We look for the share of Cs replaced by Rb that brings the lattice parameter a of Cs4WSeO6 (P3) to 6.3641 Å, allowing a deviation of 0.0100 Å. Each run uses LDA in VASP. The available settings are 0, 25, 50, 75 and 100 %, and no other values can be run.

At 0 %, the first calculation gives 6.5644 Å. Next comes 50 %, which gives 6.4043 Å. It is chosen because the first run, made at the extreme setting, gave a value that was too high, so only settings on the opposite side are left to try. The last step went the right way but not far enough, so the next run is at 75 %, further on. It gives 6.3896 Å. The result improved without reaching the target. Continuing in the same direction to 100 % yields 6.3194 Å. Since 75 % and 100 % are neighbouring settings whose results enclose the target of 6.3641 Å, and neither result falls within the tolerance, no available setting meets the target. We report 75 %, which comes closest with 6.3896 Å. A straight line between the two results puts the target at about 84 %.

For reference, all runs from this solution are collected here in the order they were carried out.

```
share replaced (%)   a (Å)
0                   6.5644
50                  6.4043
75                  6.3896
100                 6.3194
```